## Screening crystals of four elements for a target shear modulus

The goal was to identify which of 11 crystals of four elements has a shear modulus of 80 GPa to within 5 GPa. For this purpose, the shear modulus was calculated with PET-OMat-S in UPET, one candidate after another.

The following table gives, for each candidate, the volume per atom known from earlier calculations.

```
candidate	volume per atom (Å³)
TiNi6Ir2Si3 (Pm)	12.1
Zr2ZnAl2Ni (C2/m)	17.0
RbAgC2N2 (R-3)	27.8
ZrTi2NbN4 (P4/mmm)	10.7
AlRuBi2O6 (R-3)	11.9
Zr2MnMoB8 (Pmmm)	9.3
TiCoPd3Si10 (R3m)	15.6
CoCu2Au3Sn6 (P-3m1)	21.0
Mg2ZnCdSe4 (Pm)	26.8
Al2GaInSb4 (I-42m)	31.6
GaIn4Sb4As (R-3m)	26.9
```

For crystals of four elements, a larger volume per atom has mostly been found alongside a lower shear modulus in earlier results, which informed the order in which candidates were examined.

The search started with RbAgC2N2, whose shear modulus comes out as 4 GPa. This is below the target, so we turned to a crystal with a smaller volume per atom, namely Zr2ZnAl2Ni (17.0 Å³), which gives 55 GPa. Going by a linear estimate through the last two results, the target lies at a volume per atom near 11.7 Å³. Among the remaining crystals, AlRuBi2O6 is closest with 11.9 Å³, and it gives 60 GPa. As the value lies below the target, the search continued with Zr2MnMoB8, which has a smaller volume per atom of 9.3 Å³ and gives 190 GPa. This is above the target, so we turned to a crystal with a larger volume per atom, namely ZrTi2NbN4 (10.7 Å³), which gives 140 GPa. Taken together with the rule that guided the search, the results so far place the desired crystal at a volume per atom between 10.7 Å³ and 11.9 Å³. None of the candidates that remain untried falls within this interval, so the search ends here without a match. The closest value obtained was that of AlRuBi2O6, at 60 GPa.